Which crystal to pick among crystals of two elements for a target volume per atom

This entry follows a search among 14 crystals of two elements for a volume per atom of 25.51 Å³, to within 0.40 Å³. Each candidate was calculated in turn with PBE in the unnamed code.

We already know the mean atomic mass for all candidates, as shown below.

| candidate | structure | mean atomic mass (u) |
|---|---|---|
| TaIn2 | fluorite | 136.86 |
| NaH | zinc blende | 12.00 |
| Pb3Se | P6/mmm | 175.14 |
| PtAs3 | Cu3Au type | 104.96 |
| BAs2 | P6/mmm | 53.55 |
| CdS | NiAs type | 72.23 |
| Zn3S | Cu3Au type | 57.05 |
| IrB6 | P6/mmm | 36.73 |
| Ge7Sn | P-43m | 78.39 |
| NbP | NiAs type | 61.94 |
| CoSi4 | P6/mmm | 34.25 |
| Si3Sn2 | P-3m1 | 64.33 |
| CuGe | P4/mmm | 68.09 |
| RbH2 | R-3m | 29.16 |

Earlier data on crystals of two elements point the way here. Those with a higher mean atomic mass mostly show a larger volume per atom.

Starting with CuGe, the calculated volume per atom is 15.07 Å³.

Since the value is too low, the next candidate should have a higher mean atomic mass. That is TaIn2, at 136.86 u, and it yields 25.46 Å³.

So this is the crystal we were after, and no further candidates need checking.